The question is which thickness of a hydrogen-capped film with (110) faces brings the minimum direct gap of SiC (zinc blende) to 1.98 eV, within 0.04 eV. Calculations with r2SCAN in GPAW 26.7.0 answer it. The geometries are PBE-relaxed. Runs are possible only at 6.2, 10.8, 15.5 and 20.1 Å.

First setting: 15.5 Å. Result: 2.10 eV. The value exceeds the target. One run cannot show which way to go. A second run at 20.1 Å gives 1.99 eV. The value falls inside the tolerance. The search took two runs in all.